This search seeks the share of P replaced by As for which LiZnP (half-Heusler) has an effective electron mass of 0.317 mₑ, with a tolerance of 0.010 mₑ. Each run is a PBE calculation performed in Quantum ESPRESSO. Within this study, a crystal can be evaluated at 0, 25, 50, 75 and 100 % only.

At 75 %, the initial calculation yields 0.065 mₑ. The value is too low. Since one run alone does not indicate the direction, a further calculation is performed at 25 %. It yields 0.264 mₑ. A linear estimate from the last two runs places the target near 12 %. The closest setting available is 0 %, which yields 0.322 mₑ. This is within the tolerance around the target, and no further runs are needed. The search required three runs in total.